### Finding the strain along [0001] under uniaxial stress that gives BiSbTe2Se (R3m) the right uniaxial stress

To settle which strain along [0001] under uniaxial stress yields a uniaxial stress of 0.780 GPa for BiSbTe2Se (R3m), within 0.080 GPa, a series of PBE+D3(BJ) calculations was run in GPAW 26.7.0. Runs are available at -2.4, -1.2, +1.2 and +2.4 % and at no other settings.

The search begins at +1.2 %, where the result is 0.398 GPa. It is known that more stretching needs more tensile stress. Since the value found so far is too low, the search shifts accordingly to +2.4 %, where the result is 0.747 GPa. The result sits close enough to the target to count as a hit, and the search finishes after two runs.